### Adjustment of shear strain between [010] and [001] toward a set effective hole mass for TiO2 (Pbca)

The target was an effective hole mass of 1.47 mₑ for TiO2 (Pbca), within 0.01 mₑ, reached by varying the shear strain between [010] and [001]. The calculations used LDA in SIESTA 5.4.2. The calculations used structures relaxed beforehand with r2SCAN. Runs were possible only at 0, +2.25, +4.5 and +6.75 %.

Run 1 was made at 0 % and gave 1.45 mₑ. An initial value below the target, obtained at the limit of the range, left settings on only one side to try. Next was +4.5 %: 1.53 mₑ. Since the results at 0 % and +4.5 % bracketed the target, +2.25 % was tried next and gave 1.48 mₑ. The tolerance was met at this point, and the search for 1.47 mₑ was complete. Interpolated between runs, the setting for exactly 1.47 mₑ was about +1.50 %.